Choosing a crystal with a set transverse speed of sound from a group of crystals that contain nitrogen

I wanted to find out which of 9 crystals that contain nitrogen had a transverse speed of sound of 5.677 km/s, within 0.100 km/s. The candidates were calculated one at a time with MACE-MPA-0+D3(BJ) in MACE 0.3.16.

For all candidates, the mean atomic mass was already available, as shown in the table.

| candidate | mean atomic mass (u) |
|---|---|
| Sc4AlInN6 (C2/m) | 33.81 |
| TiGeN2O (Cc) | 32.90 |
| Al3BP2N2 (P-4m2) | 22.71 |
| Lu2AlGaIn2N6 (Pm) | 63.36 |
| ScInN2 (Imma) | 46.95 |
| AlSiCN (P3m1) | 20.27 |
| YAlN2 (P-4m2) | 35.98 |
| BaNa2MgN2O8 (P-3) | 25.97 |
| In3AsPN (Cm) | 77.39 |

Earlier results showed a trend for crystals that contain nitrogen: those with a higher mean atomic mass mostly had a lower transverse speed of sound. This guided which candidate was tried.

1. First, YAlN2 was calculated, giving a transverse speed of sound of 2.446 km/s.
2. To bring the value up, a candidate with a lower mean atomic mass was needed. The choice was AlSiCN, at 20.27 u, and its result was 6.400 km/s.
3. A straight line through the last two results put the target at a mean atomic mass of about 23.14 u. Of the remaining candidates, Al3BP2N2 came closest, with 22.71 u, and it gave 4.918 km/s.

After three runs, the search ended without a match. Based on the results so far and the rule that guided the search, the wanted crystal should have had a mean atomic mass between 20.27 u and 22.71 u, but none of the untried candidates fell in that range. The closest result was that of AlSiCN, at 6.400 km/s.